Pressure required for a target lattice parameter c in LaScAl2O6 (P4/mmm)

Target: a lattice parameter c of 7.371 Å for LaScAl2O6 (P4/mmm), within 0.010 Å. Parameter: pressure. Method: PBE in GPAW. Permitted settings for the runs: 0, 5, 10 and 15 GPa.

The search starts at 0 GPa, with a result of 7.470 Å. The last value is too high. Because pressure usually shortens the lattice parameters, the search moves to 10 GPa. The result there is 7.351 Å.

The runs at 0 GPa and 10 GPa enclose the target. The intermediate setting 5 GPa gives 7.407 Å. The target of 7.371 Å falls between the results for 5 GPa and 10 GPa, which are neighbouring settings, but neither result is within the tolerance. No available setting meets the target. The nearest result is 7.351 Å, from 10 GPa. A straight line between the two results gives 7.371 Å at about 8.2 GPa.